Which biaxial strain in the (001) plane gives AlCo (CsCl type) a Fermi velocity of 3.10 ×10⁵ m/s, to within 0.01 ×10⁵ m/s? Runs with PBE in VASP 6.6.1 settle the question. Only the settings -1, -0.5, 0, +0.5 and +1 % are available for runs.

A first calculation at 0 % gives 3.13 ×10⁵ m/s. Too high, and with only one point you cannot tell the direction. The next run, at +1 %, gives 3.06 ×10⁵ m/s.

A straight line through the two latest points meets the target at roughly +0.43 %. At +0.5 %, the nearest setting, the result is 3.10 ×10⁵ m/s. This lies within the tolerance, so the search stops.